Pressure required for a given lattice parameter a of InBSb2 (R3m)

This search looks for the pressure that gives InBSb2 (R3m) a lattice parameter a of 3.92 Å, allowing 0.01 Å. All runs are done in UPET 0.3.1 with PET-OMAD-S. The available settings are restricted to 0, 1.5, 3 and 4.5 GPa.

A first calculation at 1.5 GPa gives 3.98 Å.

3 GPa is chosen next because the value so far is too high and pressure usually shortens the lattice parameters. It gives 3.92 Å.

This is within the tolerance of the target, and the search stops after two runs.